## Finding the strain along [0001] under uniaxial stress that gives C (P6_3/mmc) a chosen volume per atom

At which strain along [0001] under uniaxial stress does the volume per atom of C (P6_3/mmc) reach 5.714 Å³, to within 0.006 Å³? Calculations with SCC-DFTB in DFTB+ answer the question. The available runs cover -0.8, 0, +0.8 and +1.6 % and nothing in between.

A first run at -0.8 % returns 5.596 Å³. It is known that stretching a crystal usually gives it more volume. With the current value too low, the search moves to 0 % and obtains 5.636 Å³. The last two results, joined by a straight line, suggest about +1.56 %. At +1.6 %, the nearest setting on offer, the value is 5.717 Å³. The value meets the target of 5.714 Å³ within the tolerance. The search is complete after three runs.